Calculations with PET-OMat-S in UPET 0.3.1 are used to identify which of 8 crystals of space group Imm2 that contain selenium reaches a volume per atom of 22.416 Å³, within 0.400 Å³, by taking the candidates one at a time. Below, the candidates are listed together with their mean atomic mass, which is already known.

| candidate | mean atomic mass (u) |
|---|---|
| Mg2Cd3SeS4 | 59.3 |
| GeBi2Te2Se2 | 129.1 |
| Hg5Te4Se | 159.2 |
| Li2GeSe3 | 53.9 |
| MgZn2Se3 | 65.3 |
| Cd2HgSeS2 | 94.8 |
| Cd3TeSeS | 96.0 |
| ZnCdHgSe3 | 102.5 |

The choice of candidates is guided by what earlier results show for crystals of space group Imm2 that contain selenium, namely that those with a higher mean atomic mass mostly have a larger volume per atom.

1. For the first candidate, Mg2Cd3SeS4, the volume per atom is found to be 20.333 Å³.
2. Since the value lies below the target, we turn to a crystal with a higher mean atomic mass, namely Cd2HgSeS2 with 94.8 u, and obtain 27.627 Å³.
3. A straight line through the last two results puts the target at a mean atomic mass of about 69.4 u. Of the candidates left, MgZn2Se3 comes nearest, at 65.3 u, and it gives 24.715 Å³.

The results gathered so far, read alongside the rule that steered the search, point to a mean atomic mass somewhere between 59.3 u and 65.3 u for the crystal we are looking for. None of the remaining candidates lies in that range, so the search stops here. Of all the crystals computed, Mg2Cd3SeS4 came nearest, at 20.333 Å³.